### Screening crystals that contain chromium by formation energy

The task is to find which of 12 crystals that contain chromium has a formation energy of -1.13 eV/atom, within 0.10 eV/atom. The formation energy is calculated for one candidate at a time with LDA in SIESTA 5.4.2.

For each candidate, the volume per atom is already available from earlier calculations. The values are as follows.

```
candidate	structure	volume per atom (Å³)
Cr2Ag6BrClO8	P4mm	15.1
CrW3O12	I4mm	13.2
Cr2Al	I4/mmm	11.9
CrMo2N3	P-3m1	9.1
CrGeTe2	Pnnm	24.1
MnCr3Te4	P2/m	20.4
CrCdTe2	R3m	30.7
VCrNi8	P4/m	10.2
Cr2SbTe2	P6_3/mmc	22.5
CrW2CN2	Amm2	9.3
NbVCr2O8	Pmmm	9.8
Cr2CuAgO4	C2/m	10.9
```

In earlier results for crystals that contain chromium, the formation energy has mostly been higher where the volume per atom is larger, so the volume per atom serves as a guide for picking candidates.

The search begins with Cr2SbTe2, whose formation energy is 0.07 eV/atom. That is too high, so the next candidate has a smaller volume per atom: CrW3O12, with 13.2 Å³. It gives -2.29 eV/atom. The target lies above this result, so the search continues with MnCr3Te4, which has a larger volume per atom of 20.4 Å³. It yields 0.17 eV/atom. Fitting a straight line to the last two results places the target at a volume per atom of about 16.6 Å³. Cr2Ag6BrClO8, at 15.1 Å³, is the closest of those left, and its result is -1.14 eV/atom. This is the crystal the search was looking for.